Search among crystals that contain phosphorus for a crystal with a given effective hole mass

Candidates from 14 crystals that contain phosphorus are calculated one by one with PBEsol in VASP 6.6.1 until one has an effective hole mass of 2.64 mₑ within 0.04 mₑ.

The band gap of each candidate, known from earlier calculations, is listed below.

\begin{tabular}{lrr}
\hline
candidate & structure & band gap (eV) \\
\hline
Li2CuPS4 & I-4 & 2.1 \\
ZnSiP2 & P-4m2 & 0.7 \\
Al4GaIn5As6P4 & Pm & 0.6 \\
Al5SbAsP3 & Pm & 0.5 \\
Ga6Sb2AsP3 & P1 & 0.5 \\
Al3GaAsP3 & R3m & 1.3 \\
Ca3P2 & P-3m1 & 0.9 \\
Al4GaP5 & Cm & 1.5 \\
K5PS4Cl2 & Amm2 & 2.8 \\
AlGa7As6P2 & Cm & 0.8 \\
CsCd4P3 & P4/mmm & 0.4 \\
Al4InAs3P2 & R3m & 0.7 \\
Al5B2P7 & R3m & 0.9 \\
AlIn2As2P & Cm & 0.6 \\
\hline
\end{tabular}

Earlier results for crystals that contain phosphorus show that those with a larger band gap mostly have a larger effective hole mass, which guides the choice.

For the first candidate, AlGa7As6P2, the effective hole mass is 0.12 mₑ. Too low. The next candidate has a larger band gap: K5PS4Cl2, at 2.8 eV, gives 2.61 mₑ. This result is within tolerance of the target, so this is the crystal sought.